At which share of Ni replaced by Fe does the density of states near the Fermi level of ZnNi (P4/mmm) reach 0.496 states/eV per atom, within 0.020 states/eV per atom? We answer this with LDA calculations in SIESTA. These calculations start from structures relaxed with PBEsol. The accessible settings are restricted to 0, 6.25, 12.5 and 25 %.

The first run, at 6.25 %, gives 0.446 states/eV per atom.
The value is too low. To learn which way to move, a second run at 0 % is made, giving 0.357 states/eV per atom.
A straight line through the last two runs reaches the target at about 9.8 %. The nearest available setting, 12.5 %, gives 0.525 states/eV per atom.
The target of 0.496 states/eV per atom lies between the results for the neighbouring settings 6.25 % and 12.5 %, but neither is within the tolerance. The closest is 12.5 %, with 0.525 states/eV per atom. Linear interpolation between the two places the target at about 10.2 %.